Which of 11 crystals that contain niobium has a density of states near the Fermi level of 0.305 states/eV per atom, to within 0.020 states/eV per atom? Calculations with r2SCAN in the unnamed code, one candidate at a time, answer this. From previous calculations, the volume per atom of each candidate is as follows.

```
candidate  structure  volume per atom (Å³)
TiNbO4         P-4m2                  10.3
Nb4W2C3         C2/m                  13.5
Nb3W           Fm-3m                  17.3
TaNbN2          Pmm2                  10.8
TiTaNbC3        I4mm                  10.9
Zr3NbN4       P4/mmm                  11.7
TiNbC2      I4_1/amd                  10.7
Hf2TiNbN2       Amm2                  14.1
Nb2VCN2        P-6m2                  10.3
Zr2Nb2ReW       C2/m                  19.0
NbAl2Ni        I-4m2                  14.6
```

For crystals that contain niobium, previous results suggest that the density of states near the Fermi level is usually higher when the volume per atom is larger. This steers the search. Starting with TiNbC2, the result is 0.276 states/eV per atom. Too low, then, so we look for a larger volume per atom and pick TiTaNbC3 (10.9 Å³). The result is 0.315 states/eV per atom. That matches the target of 0.305 states/eV per atom, and the search stops after two runs.